**Selection of a crystal with a chosen band gap from crystals that contain oxygen**

This search runs through 11 crystals that contain oxygen to find a band gap of 2.797 eV, allowing 0.100 eV. Calculations with PBEsol in the unnamed plane-wave code are done for one crystal at a time.

Values of the formation energy from earlier calculations are given below for all candidates.

```
candidate	structure	formation energy (eV/atom)
La2MnNiO6	R-3	-2.5365
Gd2O3	Ia-3	-3.5429
NbVO4	P2_1	-2.5568
Ba5Ta2Nb2O15	P-3m1	-3.0761
HfTiO4	I-4m2	-3.3024
SrBi2O6	P-31m	-1.4250
ZrHfGeSnO8	I-4	-2.6142
Na2TaNbO6	R3	-2.6275
LiCuO	Cmcm	-1.0984
AlBiO3	R3c	-2.1639
Nb2Mn2O7	C2/m	-2.1858
```

Among crystals that contain oxygen, a higher formation energy has mostly gone with a smaller band gap in earlier results. The choice of candidates follows this. The search starts with HfTiO4, which gives 2.256 eV. The result falls short of the target. The next candidate should have a lower formation energy, and Gd2O3, at -3.5429 eV/atom, is chosen. It yields 2.837 eV. This crystal fulfils the condition. The search ends after two runs.